In this exercise we ask at which biaxial strain in the (001) plane the minimum optical phonon frequency of ZrHfO4 (Pc) reaches 141 cm⁻¹, within 1 cm⁻¹. We answer the question with PBEsol calculations in the unnamed code. The calculations in this exercise can only be run at the following settings: -2.4, -1.6, -0.8 and 0 %.

As a starting point we take 0 %, and the result is 126 cm⁻¹. Run one took an extreme setting and fell short. Settings on one side are all that is left. Trying −1.6 % gives 135 cm⁻¹. A linear estimate from the last two runs puts the target at roughly −2.67 %. The nearest setting available is −2.4 %, which gives 140 cm⁻¹. This lies within the tolerance of the target, so the search ends here.